# Screening crystals that contain phosphorus for a target maximum zone-centre phonon frequency without LO shift

This search covers 12 crystals that contain phosphorus. We seek a maximum zone-centre phonon frequency without LO shift of 399 cm⁻¹ within 10 cm⁻¹. Each candidate is calculated in turn with PBE in VASP. The bulk modulus of the candidates, from earlier calculations, is listed below.

| candidate | bulk modulus (GPa) |
|---|---|
| Ga4Sb2AsP (P-42m) | 54 |
| Al3GaP2N2 (Pm) | 120 |
| In2SbP (P3m1) | 45 |
| Al4P3N (R3m) | 93 |
| Ga4SbAsP2 (Amm2) | 62 |
| Ga4SbAs2P (Cm) | 59 |
| Ir2P (antifluorite) | 280 |
| AlGa2As2P (I-4m2) | 68 |
| Ta2AsP (Imm2) | 190 |
| Ga2BSbP2 (P3m1) | 70 |
| GaIn2P3 (I-4m2) | 64 |
| AlInBiP (Pmm2) | 48 |

This trend holds for crystals that contain phosphorus in earlier results: a higher bulk modulus mostly means a higher maximum zone-centre phonon frequency without LO shift. It guides the next choice.

For GaIn2P3, the first candidate, the maximum zone-centre phonon frequency without LO shift is 331 cm⁻¹.

Below the target, the search moves to a higher bulk modulus and takes Al4P3N (93 GPa). This gives 668 cm⁻¹.

A straight line gives about 70 GPa for the bulk modulus. Among the remaining crystals, Ga2BSbP2 (70 GPa) is nearest. The result is 545 cm⁻¹.

Since the value is too high, we try AlGa2As2P. Its bulk modulus of 68 GPa is lower. The result is 377 cm⁻¹.

The search ended without a match. The results so far and the search rule place the wanted bulk modulus between 68 GPa and 70 GPa. No untried candidate falls in that range. The closest result was that of AlGa2As2P, at 377 cm⁻¹.